Using HSE06@PBE in GPAW, the band gap is calculated candidate by candidate until one of the 11 crystals that contain carbon comes within 0.20 eV of 4.21 eV. Before these calculations, the crystal structures had been relaxed with PBE.

Below, each candidate is shown with its mean atomic mass, which is available in advance.

\begin{tabular}{lrr}
\hline
candidate & structure & mean atomic mass (u) \\
\hline
SiSnCO6 & P2 & 28 \\
NbTlC2 & P6\_3mc & 80 \\
NaLi3C2O6 & C2/m & 14 \\
CsY2AsC & P4mm & 80 \\
GeC & zinc blende & 42 \\
NaYC2O6 & C2 & 23 \\
Si3C & P3 & 24 \\
Si2GeC3 & P3m1 & 27 \\
LiCNO & R3m & 12 \\
BC2N & Pmm2 & 12 \\
Si2SnCO8 & C2 & 26 \\
\hline
\end{tabular}

For crystals that contain carbon, earlier results suggest that the band gap is mostly smaller where the mean atomic mass is higher. Candidates are chosen with this in mind.

For CsY2AsC, the first candidate, the result is 1.16 eV.

The result falls short of the target. Moving to a lower mean atomic mass, the next candidate is GeC (42 u), which gives 2.42 eV.

With the result too low, NaYC2O6 follows, having a lower mean atomic mass of 23 u. It gives 6.81 eV.

Drawing a straight line through the last two points, the target lies near a mean atomic mass of 34 u. The closest candidate left is SiSnCO6, at 28 u, with a result of 4.33 eV.

The search ends here, since this crystal meets the target of 4.21 eV.